Search over thickness of a film with (0001) faces for a wanted electron affinity of AlGaO3 (R-3)

Which thickness of a film with (0001) faces gives AlGaO3 (R-3) an electron affinity of 3.204 eV within 0.010 eV? Runs with PBEsol in GPAW answer this. Before these calculations, all structures were relaxed with PBE. The available settings are limited to 4.5, 8.9, 13.4 and 17.9 Å.

At 13.4 Å the value is 3.004 eV. Too low. One run does not show which way to go, so a second run at 8.9 Å: 3.058 eV. Still short of the target after a step the right way. At 4.5 Å, further on, the result is 3.201 eV. That matches 3.204 eV within tolerance, and the search stops here, after three runs.